Picking a crystal from crystals that contain bismuth to match a set band gap

The task is to pick from 13 crystals that contain bismuth one whose band gap is 2.306 eV, to within 0.090 eV. I run RPBE+D3 calculations in GPAW 26.7.0 for one candidate after another. The geometries come from a prior relaxation with PBE. Known in advance is the mean atomic mass of each candidate, as follows.

```
candidate     structure  mean atomic mass (u)
Ba2ZnBiAs          Ima2                 124.8
RbLiBi2O4            C2                  71.8
Al3Ga3Bi2As4         Cm                  84.0
AlGa2Bi3         P6_3mc                 132.2
GaBiO4           P3_121                  57.1
RbKBi2O4             C2                  75.8
RbAgBi2O4            C2                  84.4
BaAu4Bi2           R-3m                 191.9
NaBiO2             C2/c                  66.0
GaInBi2             R3m                 150.6
Al2BiSb           P-4m2                  96.2
RbTlBi2O4            C2                  96.5
BiSbO4             Cmmm                  65.8
```

Among crystals that contain bismuth, a higher mean atomic mass has mostly gone with a smaller band gap in earlier results, and this guides my choice. My first choice is RbTlBi2O4, which gives 2.067 eV. To bring the value up I need a lower mean atomic mass, so I calculate RbAgBi2O4 (84.4 u) and find 2.138 eV. The result is below the target. Next I try RbLiBi2O4, whose mean atomic mass is lower (71.8 u), and obtain 2.356 eV. This crystal meets the requirement, and the search ends.